Calculations with SevenNet-l3i5, run in SevenNet, are used here to find the pressure that brings the mean nearest-neighbour distance of PtRu9 (P-6m2) to 2.6674 Å within 0.0008 Å. Runs are possible at 0, 1.5, 3 and 4.5 GPa, and at no other settings.

A first calculation is made at 0 GPa. It returns 2.6696 Å. The result so far is too high, and physics points the way: pressure usually brings the atoms closer together. Moving accordingly to 3 GPa gives 2.6620 Å.

A straight line through the last two runs reaches the target at about 0.9 GPa. The nearest available setting is 1.5 GPa, which gives 2.6658 Å. Here the search comes up empty. Results for the neighbouring settings 0 GPa and 1.5 GPa enclose the target of 2.6674 Å, but both miss the tolerance. Closest is 1.5 GPa, at 2.6658 Å, and a straight line between the two results meets the target near 0.9 GPa.